It was to be determined which of 12 crystals that contain oxygen has a band gap of 3.090 eV within 0.200 eV. Candidates were calculated one after the other using GPAW at the r2SCAN level. Values of formation energy from earlier calculations are collected below for all candidates.

```json
[
  {"candidate": "Ca2TaBiO6 (P2_1/c)", "formation energy (eV/atom)": -2.64},
  {"candidate": "ZrHf2SiO8 (Cmmm)", "formation energy (eV/atom)": -3.40},
  {"candidate": "PbZrO3 (Pbam)", "formation energy (eV/atom)": -2.72},
  {"candidate": "BaSr2Ti3O9 (Cmmm)", "formation energy (eV/atom)": -3.41},
  {"candidate": "Zr3SnPb2O9 (P4/mmm)", "formation energy (eV/atom)": -2.60},
  {"candidate": "MgCuO2 (P2_1/m)", "formation energy (eV/atom)": -1.73},
  {"candidate": "ZrHfTiGeO8 (P222)", "formation energy (eV/atom)": -3.15},
  {"candidate": "YScTa2O8 (P2)", "formation energy (eV/atom)": -3.50},
  {"candidate": "HfTiO (P2/m)", "formation energy (eV/atom)": -1.89},
  {"candidate": "YAlO3 (R-3c)", "formation energy (eV/atom)": -3.60},
  {"candidate": "BaCaZr2O6 (Cmcm)", "formation energy (eV/atom)": -3.55},
  {"candidate": "LuBO3 (R-3c)", "formation energy (eV/atom)": -3.32}
]
```

In earlier results for crystals that contain oxygen, candidates with a higher formation energy mostly showed a smaller band gap. The search is directed accordingly. The first candidate was YScTa2O8, for which a band gap of 4.679 eV was obtained. A result above the target was obtained, so ZrHfTiGeO8 was selected, having a higher formation energy of -3.15 eV/atom. The calculation gave 3.337 eV. Since the last result was too high, a candidate with a higher formation energy was taken. For PbZrO3 (-2.72 eV/atom), 3.206 eV was obtained. This crystal meets the tolerance and is recorded as the result of the search, which required three runs.